Calculations with PBEsol in VASP are used to find the share of La replaced by Y at which the mean nearest-neighbour distance of LaN (rock salt) comes to 2.58 Å, to within 0.01 Å. Calculations are available only at 0, 25, 50, 75 and 100 %.

Starting at 100 %, the calculation gives 2.43 Å. A value that is too low at the very edge of the range leaves only one direction open. Accordingly, 75 % is tried next, with a result of 2.48 Å. A straight line through the last two runs reaches the target at about 25 %. The nearest available setting lies at 25 %, where the result is 2.58 Å. This satisfies the tolerance. The search therefore ends, having required three runs in total.